## Selecting from crystals of space group P6/mmm by net spin moment per atom

Among 13 crystals of space group P6/mmm, a crystal with a net spin moment per atom of 1.20 μB, within 0.06 μB, is sought. The candidates are calculated individually with r2SCAN in VASP 6.6.1. The structures used here are those obtained from an earlier relaxation with PBE. The density of states near the Fermi level of each candidate is known from earlier calculations and is listed below.

```
candidate  DOS within 0.2 eV of the Fermi level (states/eV per atom)
LaFe3Sn2                                                        0.68
DyGa2                                                           1.20
ScCo3P2                                                         0.51
LaNi5                                                           0.73
ScNi5                                                           0.76
GdCo5                                                           1.26
LaCo5                                                           1.33
LuRu5                                                           0.97
LuNi5                                                           0.78
FeGe                                                            0.54
PrHg2                                                           1.34
LuCo3P2                                                         0.52
LaRu3Pb2                                                        0.89
```

The selection is guided by a trend seen in earlier results for crystals of space group P6/mmm: those with a higher density of states near the Fermi level tend to have a larger net spin moment per atom.

Calculation begins with GdCo5, which gives 2.50 μB.

The last value being too high, LaFe3Sn2 follows, with a lower density of states near the Fermi level of 0.68 states/eV per atom. It returns 1.16 μB.

This is the crystal that was sought, and the search ends here.